Here is the search for a density of 4.547 g/cm³, within 0.200 g/cm³, among 9 crystals of space group P-6m2. Each candidate was calculated in turn with PBE in the unnamed plane-wave code.

The table gives the mean atomic mass, known beforehand, for each candidate.

| candidate | mean atomic mass (u) |
|---|---|
| Mg3Sn2N2 | 48.34 |
| Si3B4 | 18.21 |
| Pd4B | 87.30 |
| Sc3B2Br3 | 49.52 |
| Al3B2Sb | 37.39 |
| LiBe4 | 8.60 |
| ScInSbP3 | 62.41 |
| LiSi3N2 | 19.87 |
| Zn4BeO | 47.76 |

Among crystals of space group P-6m2, a higher mean atomic mass has mostly gone with a higher density in earlier results. That steered which candidate I picked next. Pd4B came first and gave 10.168 g/cm³. Since the result was too high, I moved to a crystal with a lower mean atomic mass, Al3B2Sb (37.39 u), and got 3.752 g/cm³. Drawing a straight line through the last two points suggests a mean atomic mass of roughly 43.57 u. The closest remaining candidate is Zn4BeO, at 47.76 u, which gave 5.476 g/cm³. The search has come to an end without a match. Going by the results so far and the rule that guided the search, the crystal we want should have a mean atomic mass between 37.39 u and 47.76 u, but none of the untried candidates falls in that range. The closest I got was Al3B2Sb, at 3.752 g/cm³.